**Tuning the maximum atomic spin moment of BiFeO3 (R3c) through the biaxial strain in the (0001) plane**

The question for BiFeO3 (R3c) is this: at which biaxial strain in the (0001) plane does its maximum atomic spin moment come to 3.18 μB, within 0.02 μB? Calculations with PBE in VASP 6.6.1 will tell us. The calculations, however, can be carried out only at -4.5, -3, -1.5 and 0 %, so any answer has to come from among these settings.

At -3 %, the first calculation gives a value of 2.95 μB. This is too low, and a single run does not tell us which way to move, so we make a second run at -1.5 %. It gives 3.19 μB. Since this is within the tolerance of the target, the search ends at this point. If we interpolate between the runs, the value of exactly 3.18 μB corresponds to about -1.56 %.